The aim is to find, among 13 oxygen-doped crystals, one with a change in volume per atom of -1.35 % within 0.09 %. Candidates are calculated one by one using PBEsol in VASP. The candidates and their distance to the site's neighbours, as found in earlier calculations, are as follows.

| candidate | crystal structure | defect | mean distance to neighbours (Å) |
|---|---|---|---|
| Ti4CN3 | Pm-3m | O-doped, cell of 32 atoms | 2.19 |
| Li4NF | I4_1/a | O-doped, cell of 48 atoms | 2.08 |
| ZrSiS | Cmme | O-doped, +1.6% biaxial strain in the (110) plane, cell of 24 atoms | 2.57 |
| TaN | P-62m | O-doped, cell of 36 atoms | 2.17 |
| Sc4InN5 | R-3m | O-doped, cell of 30 atoms | 2.32 |
| Na3N | P6/mmm | O-doped, cell of 32 atoms | 2.52 |
| MnB2 | P6/mmm | O-doped, cell of 24 atoms | 1.69 |
| GeN2 | Pa-3 | O-doped, cell of 24 atoms | 1.96 |
| GaAl3N4 | Pm-3m | O-doped, cell of 32 atoms | 2.12 |
| Ga3AlN4 | P3m1 | O-doped, cell of 32 atoms | 2.01 |
| TaWN2 | P-6m2 | O-doped, cell of 36 atoms | 2.28 |
| YSc2AlN4 | Cm | O-doped, cell of 32 atoms | 2.29 |
| Ta2C | CdI2 type | O-doped, cell of 27 atoms | 2.22 |

Earlier results for oxygen-doped crystals show that those with a larger distance to the site's neighbours mostly have a smaller change in volume per atom, and this guides the choice of the next candidate.

1. We begin with O-doped Li4NF, which gives 0.79 %.
2. Too high. The next choice is O-doped ZrSiS, whose distance to the site's neighbours of 2.57 Å is larger, and it yields -1.31 %.

As this falls within the tolerance, the search ends with this crystal after two runs.